This search goes through 9 crystals of space group I4_1md to find one whose degree of spin polarisation near the Fermi level is 22.7 %, within 3.0 %. Candidates are run one at a time with PBE in VASP 6.6.1.

The following table gives the known mean atomic mass of each candidate.

```
candidate  mean atomic mass (u)
PrAlSn                    95.53
CrFeB2                    32.37
MnMoB2                    43.13
TiSiN                     29.99
LaFeSi                    74.28
NdAlSi                    66.44
NdAlGe                    81.28
SmAlGe                    83.32
FeMoB2                    43.35
```

In earlier results for crystals of space group I4_1md, the degree of spin polarisation near the Fermi level has mostly been higher where the mean atomic mass is higher, so the mean atomic mass serves as a guide for picking candidates.

First up is NdAlGe, with a result of 76.5 %. That is too high, so the next candidate has a lower mean atomic mass: FeMoB2, with 43.35 u. It gives 26.5 %. A linear estimate based on the last two results points to a mean atomic mass of about 40.47 u. The nearest candidate still available is MnMoB2, with 43.13 u. It gives 0.9 %. After three runs, the workflow stops without finding a suitable crystal. The earlier results and the search rule point to a mean atomic mass between 43.13 u and 43.35 u. No candidate left to try lies in that interval, and the nearest value we obtained was 26.5 %, for FeMoB2.